The task was to find the biaxial strain in the (001) plane that brought the band gap of W2Se3S (Cm) to 0.777 eV, within 0.020 eV. Each run was an r2SCAN+D3(BJ) calculation done in GPAW. We could only run calculations at 0, +0.8, +1.6 and +2.4 %, so we limited the search to these settings.

Our first run was at 0 %. It gave 1.127 eV.

We had started at one end of the range, and the result there was already too high. Because no setting lay further out on that side, the search could only continue in the other direction. The next run used +1.6 % and returned 0.926 eV.

Using a linear estimate from the last two runs, we expected the target at about +2.79 %. The run at +2.4 %, the nearest available setting, gave 0.778 eV.

This was within the tolerance, so the search stopped here.